### Search over share of O replaced by S for a target electronic permittivity of LaCO (C2/m)

At which share of O replaced by S does the electronic permittivity of LaCO (C2/m) come to 4.6, within 0.1? Runs with r2SCAN in the unnamed code were made to find out. Only the settings 0, 25, 50, 75 and 100 % were available for the runs.

The search began at 0 %, which gave 4.3. With the first run already at the end of the available settings and its result too low, only one side was left to search. The run at 50 % followed and gave 4.8. From the last two runs, a linear estimate pointed to about 30 %. At 25 %, the nearest setting available, the result was 4.6. This was close enough to 4.6, and the search was closed after three runs.